The pressure is sought at which the density of AlNiCu (Imma) comes to 6.858 g/cm³ (tolerance 0.010 g/cm³). Method: r2SCAN in the unnamed code. The search is restricted to the settings 0, 1.5, 3, 4.5 and 6 GPa.

The run at 4.5 GPa comes out at 6.908 g/cm³. Because pressure raises the density, a value that is too high calls for 3 GPa. Result: 6.852 g/cm³.

The target of 6.858 g/cm³ is met within the tolerance, and the search stops here. Between the runs, an interpolation puts exactly 6.858 g/cm³ at about 3.16 GPa.